## Which strain along [001] under uniaxial stress gives Ag (bcc) the right volume per atom

Here we're looking for the strain along [001] under uniaxial stress that gives Ag (bcc) a volume per atom of 16.930 Å³, within 0.002 Å³. The calculations are done with r2SCAN+D3(BJ) in VASP 6.6.1. The runs are limited to 0, +1.2, +2.4 and +3.6 %, with nothing in between.

The first run, at +1.2 %, gives 16.949 Å³. That's too high, and from one run we can't tell which way to go, so we try 0 %. It gives 17.017 Å³. We moved away from the target there, so next we go to +3.6 %, on the opposite side, which gives 16.930 Å³. This result meets the target within the tolerance, and with three runs made, we're finished.

Here is the whole sequence of runs, first to last.

| strain (%) | volume per atom (Å³) |
|---|---|
| 1.2 | 16.949 |
| 0 | 17.017 |
| 3.6 | 16.930 |